The question addressed was which of 12 crystals of space group P4/mmm that contain oxygen attains a shear modulus of 125.57 GPa, within 4.00 GPa. The shear modulus was calculated successively for single candidates, using MACE-MPA-0 with MACE.

The volume per atom of each candidate is known from earlier calculations and is listed below.

| candidate | volume per atom (Å³) |
|---|---|
| Sr3Ti2RuO9 | 12.38 |
| LuYAl2O6 | 10.00 |
| Sc2BiIO4 | 19.24 |
| BaHf2PbO6 | 14.63 |
| SrCa2PbO | 25.10 |
| Ba2AlSbO6 | 13.37 |
| Mg2HfTiO6 | 12.57 |
| SrZrTeO2 | 21.50 |
| SrNbSeO2 | 17.71 |
| NaLaTi2O6 | 11.96 |
| ZnCuO2 | 9.87 |
| Ba2RuPbO6 | 15.20 |

Since, for crystals of space group P4/mmm that contain oxygen, a larger volume per atom has mostly been accompanied by a lower shear modulus in earlier results, candidates are chosen with this in view. SrNbSeO2 was calculated first, yielding a shear modulus of 41.26 GPa. A result below the target was obtained, so LuYAl2O6 was selected, having a smaller volume per atom of 10.00 Å³. The calculation gave 136.36 GPa. The value exceeds the target. Accordingly, NaLaTi2O6, whose volume per atom is larger at 11.96 Å³, was calculated next and yielded 95.52 GPa. The search was ended without a match. From the results obtained so far and the rule by which the search was guided, the volume per atom of the wanted crystal is expected to lie between 10.00 Å³ and 11.96 Å³, but none of the untried candidates falls in that interval. The closest result was obtained for LuYAl2O6, with 136.36 GPa.